Target formation energy in crystals that contain iron

Goal: a formation energy of −0.4833 eV/atom, within 0.0800 eV/atom, among 10 crystals that contain iron. Method PBEsol, program GPAW, one crystal per run.

Mean atomic mass is available for every candidate:

| candidate | mean atomic mass (u) |
|---|---|
| LaFe2BiO6 (R32) | 55.6 |
| FePtB (Ima2) | 87.2 |
| Fe2Co3Ni6Ru (Cm) | 61.8 |
| Fe7Ni (Pmmm) | 56.2 |
| Fe6AgSn4 (R-3m) | 83.4 |
| Fe2Si3 (P-4c2) | 39.2 |
| TlFe2 (Cmmm) | 105.4 |
| Sc2FeCoO6 (R3) | 30.1 |
| FeCo2Sn (Heusler) | 73.1 |
| Mn2Fe5Ni (Amm2) | 56.0 |

The choice of candidates relies on earlier results for crystals that contain iron, in which a higher mean atomic mass has mostly come with a higher formation energy. First candidate: Fe7Ni. Formation energy: 0.0325 eV/atom. Too high, so the search moves to a lower mean atomic mass. Fe2Si3, with 39.2 u, gives −0.5274 eV/atom. Fe2Si3: −0.5274 eV/atom. Meets −0.4833 eV/atom. Done after two runs.